The question now is which of 10 crystals of two elements has a band gap of 1.70 eV, to within 0.20 eV. I calculate the band gap with revPBE+D3(BJ) in VASP, one candidate at a time. For the structures I relied on a prior relaxation with PBE, a separate method from the one behind these numbers.

The table below lists the mean atomic mass of each candidate, which is already known.

<table>
<tr><th>candidate</th><th>structure</th><th>mean atomic mass (u)</th></tr>
<tr><td>Ge3Sn</td><td>R3m</td><td>84</td></tr>
<tr><td>LuH2</td><td>fluorite</td><td>59</td></tr>
<tr><td>CdTe</td><td>zinc blende</td><td>120</td></tr>
<tr><td>SnO2</td><td>rutile</td><td>50</td></tr>
<tr><td>SiO2</td><td>Imma</td><td>20</td></tr>
<tr><td>BN</td><td>zinc blende</td><td>12</td></tr>
<tr><td>SnO2</td><td>Pbcn</td><td>50</td></tr>
<tr><td>Al5Cu3</td><td>Pm</td><td>41</td></tr>
<tr><td>ZnCu</td><td>CsCl type</td><td>64</td></tr>
<tr><td>AlP</td><td>zinc blende</td><td>29</td></tr>
</table>

For crystals of two elements, I know from earlier results that the band gap mostly falls as the mean atomic mass rises. Where I need a smaller band gap, I pick a candidate whose mean atomic mass is higher.

Starting with LuH2, I get 0.00 eV. The value falls short, so I look for a lower mean atomic mass and pick AlP, at 29 u. Its result is 1.69 eV. This is close enough to the target of 1.70 eV, so I stop here with this crystal after two runs.